The search concerns 8 crystals of three elements. The aim is to find one with a Fermi velocity of 3.93 ×10⁵ m/s ± 0.10 ×10⁵ m/s, calculating the candidates one at a time with PBEsol+SOC in VASP 6.6.1. All structures had been relaxed with PBE before these calculations. The table gives the known mean atomic mass for every candidate.

```
candidate,structure,mean atomic mass (u)
LaGaGe,P-6m2,94
ScZn2Au,Heusler,93
Zn2AgAu,Heusler,109
NbSiC2,P3m1,36
LaInGe,P-6m2,109
LaGePb,P-6m2,140
LaCdGe,P-6m2,108
LaAlGe,P-6m2,80
```

For crystals of three elements, earlier results indicate that the Fermi velocity is mostly higher where the mean atomic mass is higher. This serves as a guide.

For the first candidate, LaInGe, the calculated Fermi velocity is 4.75 ×10⁵ m/s. Since the value is too high, the search moves to a lower mean atomic mass. LaCdGe, with 108 u, gives 3.88 ×10⁵ m/s. The target was 3.93 ×10⁵ m/s. This crystal meets it within the tolerance, so the search stops here.